At which share of Ge replaced by Sn does the mean nearest-neighbour distance of GeTe (R3m) come to 2.89 Å, within 0.01 Å? This was determined from PBEsol calculations in the unnamed plane-wave code. The available settings are limited to 0, 25, 50, 75 and 100 %.

A first calculation was made at 0 %, giving 2.83 Å.

The first run was made at an extreme of the available settings, and its result was too low. Only settings on one side therefore remain, so 50 % was tried next. This gave 2.90 Å.

That lies within the tolerance, and no further runs were needed.